In this protocol the share of Os replaced by Ni is varied until the longitudinal speed of sound of AlOs (CsCl type), calculated with PET-OMAD-S in UPET, matches 5.572 km/s within 0.050 km/s. The setup permits computations at 0, 25, 50, 75 and 100 %, and no further settings are included in the series.

The search opens with a run at 50 %, which gives 5.880 km/s. The first value is above the target, and to learn which direction to take, we perform a second run at 0 %, where the result is 5.359 km/s. The linear estimate from the last two runs places the target at roughly 20 %, so the next run is made at 25 %, the nearest setting available. It gives 5.575 km/s. The result therefore agrees with the target of 5.572 km/s within the tolerance, and no further runs are needed.